For LaCN2Cl (P2_1/m), I searched for the biaxial strain in the (001) plane that gives a mean nearest-neighbour distance of 1.831 Å within 0.001 Å, using calculations with PBEsol in VASP. The settings available to me were -3.6, -2.4, -1.2 and 0 %, and no others.

I started at 0 % and got 1.844 Å. Because stretching a crystal usually moves its atoms apart, and my value was too high, I tried −1.2 % next and obtained 1.837 Å. The straight line through the two most recent points meets the target at about −2.2 %, so I chose −2.4 % as the nearest possible setting. This gave 1.831 Å. The result is within the tolerance, which ended the search after three runs.

The table below lists all of my runs in the order I made them.

| strain (%) | mean nearest-neighbour distance (Å) |
|---|---|
| 0 | 1.844 |
| −1.2 | 1.837 |
| −2.4 | 1.831 |